# Searching crystals of space group P31m that contain sulfur for a wanted density

I am looking for a crystal among 8 crystals of space group P31m that contain sulfur whose density is 4.400 g/cm³, within 0.100 g/cm³. Each candidate is calculated in turn with MACE-MPA-0 in MACE. The following table gives the known mean atomic mass for every candidate.

| candidate | mean atomic mass (u) |
|---|---|
| Li4CS6O | 20.7 |
| Mg2Zn3CdS6 | 45.8 |
| Mg3Hg3Se5S | 91.8 |
| Cr3Ag2TeSe5S | 77.2 |
| Zn6Cd6TeSe2S9 | 68.4 |
| NaLi2Ga3Se3S3 | 48.3 |
| Zn2CdHg3Se3S3 | 98.2 |
| Zn3Be3TeSe3S2 | 54.3 |

The choice is guided by earlier results for crystals of space group P31m that contain sulfur. In these, crystals with a higher mean atomic mass mostly also have a higher density.

First candidate: Li4CS6O, with a density of 2.050 g/cm³.

The result is below the target. I turn to a crystal with a higher mean atomic mass, Zn6Cd6TeSe2S9 (68.4 u), which gives 4.621 g/cm³.

Since the value is too high, a lower mean atomic mass is needed. NaLi2Ga3Se3S3 has 48.3 u and gives 4.219 g/cm³.

A linear estimate from the last two results gives a mean atomic mass of about 57.4 u. The closest remaining candidate is Zn3Be3TeSe3S2 (54.3 u). Its result is 4.423 g/cm³.

The search is complete after four runs, since this crystal is the one that was looked for.